The task is to find a crystal among 11 crystals that contain indium whose mean nearest-neighbour distance is 1.85 Å. A deviation of 0.03 Å is allowed. We calculate one candidate after another with PBE+D3 in SIESTA.

The following table gives the known mean atomic mass of every candidate.

```
candidate	mean atomic mass (u)
GaInSe2 (P-6m2)	85.6
LiInTe2 (I-42d)	94.2
InP (zinc blende)	72.9
Al2GaInSiO8 (Cm)	30.4
In5SbAs4 (Cm)	99.6
In3Sb3Te2SeS6 (Cm)	82.4
Al3InSb2As2 (Cmm2)	73.6
Ga2In2SbP3 (Cmm2)	73.0
Al2InAsP2 (I-4m2)	50.9
AlGa3In2As6 (P31m)	76.3
AlGa2InO6 (R3)	37.7
```

We know something about crystals that contain indium from earlier results. Their mean atomic mass and mean nearest-neighbour distance mostly rise together. So a candidate with a higher mean atomic mass likely has a larger mean nearest-neighbour distance.

First comes In3Sb3Te2SeS6. The calculated mean nearest-neighbour distance is 2.72 Å.

We are above the target. Next is AlGa2InO6, with a lower mean atomic mass of 37.7 u. Its result is 1.95 Å.

A linear estimate from the last two results points to a mean atomic mass near 31.9 u. The closest remaining candidate is Al2GaInSiO8 (30.4 u). The result is 1.86 Å.

This is the crystal we were looking for. The search stops here.